### Finding the right maximum zone-centre phonon frequency without LO shift among crystals of space group P3m1

This search goes through 13 crystals of space group P3m1 looking for a maximum zone-centre phonon frequency without LO shift of 309 cm⁻¹ (tolerance 10 cm⁻¹). Each candidate is calculated on its own, using PET-MAD-S 1.6 in UPET. Earlier calculations give the bulk modulus for all candidates, collected in this table.

```
candidate    bulk modulus (GPa)
GaIn2Sb2P                 49.67
Hf3Mo3C2N4               263.65
Si3Ge4Pb                  63.43
Mg2Zn3HgTe6               40.64
Mg2PCl                    53.97
Mg5HgTe4Se2               39.26
GaIn5P6                   66.70
Zn8Se3S5                  69.28
Nb2Mo2As3C               186.07
Al6AsP5                   77.60
MgZn6HgS8                 69.35
CdHgTeS                   46.20
Ge5PbC6                  162.73
```

Among crystals of space group P3m1, a higher bulk modulus mostly goes with a higher maximum zone-centre phonon frequency without LO shift in earlier results. We use that to guide the choice.

Starting with Hf3Mo3C2N4: 609 cm⁻¹. Since the value exceeds the target, the next candidate is Ge5PbC6, whose bulk modulus is lower at 162.73 GPa. Its result is 758 cm⁻¹. Not what the rule of thumb predicted: Ge5PbC6 is further off. Bulk modulus isn't everything here. On to the next. Since the value exceeds the target, the next candidate is Mg5HgTe4Se2, whose bulk modulus is lower at 39.26 GPa. Its result is 314 cm⁻¹. That settles it: this is the crystal we were looking for.